We want the biaxial strain in the (001) plane at which Rb2PtS2 (Immm) has a minimum direct gap of 1.689 eV, within 0.020 eV. To find it, runs are made with PBE in Quantum ESPRESSO. Calculations can be run only at the following settings: -3, -1.5, 0, +1.5 and +3 %.

A first calculation at 0 % yields 1.784 eV.

That is too high, and one run does not show which way to go, so a second run is made at +3 %. It gives 1.579 eV.

Drawing a straight line through the last two results, we expect the target at about +1.4 %. The nearest setting we can use is +1.5 %. It gives 1.678 eV.

The value lies inside the tolerance, so the search finishes with three runs.